To find the biaxial strain in the (0001) plane that gives Co3RhSi4 (R3) a volume per atom of 11.9 Å³ (within 0.1 Å³), we ran a series of PBE calculations in VASP. Only the settings 0, +0.8, +1.6 and +2.4 % can be used here, so any value in between has to be judged from these runs.

The first run, at +0.8 %, gives 11.6 Å³. At this point the result is too low. It is known that stretching a crystal usually gives it more volume. Following that, the next run uses +1.6 %, and the value there is 11.7 Å³. Since the last step moved toward the target without reaching it, we go further, to +2.4 %, and obtain 11.9 Å³. This falls inside the tolerance, so no further runs are needed. In total the search took three runs.

For reference, every run is collected in the following table in the order it was carried out.

\begin{tabular}{lr}
\hline
strain (\%) & volume per atom (Å³) \\
\hline
0.8 & 11.6 \\
1.6 & 11.7 \\
2.4 & 11.9 \\
\hline
\end{tabular}